Sn5Se7 (C2/m): the share of Sn replaced by Bi at which a target lattice parameter a is reached

This page records a search for the share of Sn replaced by Bi that gives Sn5Se7 (C2/m) a lattice parameter a of 13.0744 Å, within 0.0030 Å. All runs were made with PBEsol in the unnamed plane-wave code. Runs can be performed at the following settings only: 0, 6.67, 10 and 20 %.

A starting run at 10 % yields 13.1518 Å. The value is too high. Since the direction is not yet known, 6.67 % is tried next, and 13.0833 Å is obtained. The value moved toward the target without reaching it. Going further, to 0 %, gives 13.0764 Å. This result is accepted, as it falls within the tolerance of the target. The search required three runs.